Screening of films that contain oxygen by ionisation energy

Among 14 films that contain oxygen, a crystal with an ionisation energy of 5.859 eV is sought, within a tolerance of 0.100 eV. Each candidate is calculated in turn, with r2SCAN in GPAW.

From previous calculations, the following values of the band gap are known for the candidates.

```
candidate      crystal structure    film  band gap (eV)
CsClO4(001)                F-43m  16.2 Å            6.3
BaO2(001)                 I4/mmm  13.7 Å            2.7
Na3BiO4(100)               I-42m   7.9 Å            1.1
CsClO3(11-20)                R3m  12.7 Å            5.8
ZrGeO4(010)                 Cmmm  13.4 Å            1.8
HfO2(010)                 Pca2_1   5.0 Å            4.1
KNO3(11-20)                  R3m   5.5 Å            3.9
CdO(110)             zinc blende   7.2 Å            0.8
TiGeO4(100)              P-42_1m   6.8 Å            2.8
Cu2O(111)                  Pn-3m   4.9 Å            1.0
Al2O3(100)                  C2/m  22.9 Å            5.3
PbSO3(010)                P2_1/m   8.1 Å            2.8
In2O3(100)                  C2/m   5.8 Å            1.2
Cs2O(11-20)                 R-3m  10.3 Å            1.1
```

Previous results for films that contain oxygen point to a common tendency, namely that a larger band gap mostly accompanies a higher ionisation energy. This informs the choice.

For KNO3(11-20), the first candidate, the calculation gave 6.413 eV. The value lies above the target. The next calculation was for TiGeO4(100), which has a smaller band gap (2.8 eV), and the result was 8.352 eV. For TiGeO4(100), the result moved in the wrong direction. This shows that the band gap is not all that matters. The search continues with the remaining candidates. As the value is too high, the search moved to a smaller band gap, choosing CdO(110) (0.8 eV). The calculation gave 5.832 eV. This identifies the crystal in question, and no further candidates were examined.